### Searching crystals of space group Cmmm for a target volume per atom

Which of 11 crystals of space group Cmmm has a volume per atom of 15.699 Å³, within 0.200 Å³? To find out, we calculate the volume per atom with PBE in SIESTA 5.4.2 for one candidate after another.

For all candidates the mean atomic mass is already known. It is listed here.

| candidate | mean atomic mass (u) |
|---|---|
| HfWSi4 | 79 |
| AgPd3 | 107 |
| Lu2Co3Ru3B4 | 73 |
| TaMo | 138 |
| TiNbO4 | 34 |
| TiTa2NbO8 | 53 |
| IrMoO4 | 59 |
| TiTaO4 | 49 |
| YCoNi4 | 64 |
| TaAlCo | 89 |
| TiVO4 | 27 |

We rely on a trend seen in earlier results for crystals of space group Cmmm. Those with a higher mean atomic mass mostly have a larger volume per atom. We start with Lu2Co3Ru3B4. Its volume per atom is 11.988 Å³. Too low. Moving to a higher mean atomic mass, the search takes TaMo, at 138 u, which returns 16.919 Å³. The value is too high, which points to a lower mean atomic mass. The next choice, AgPd3 at 107 u, yields 15.818 Å³. This crystal is the one the search was for. It took three runs to find it.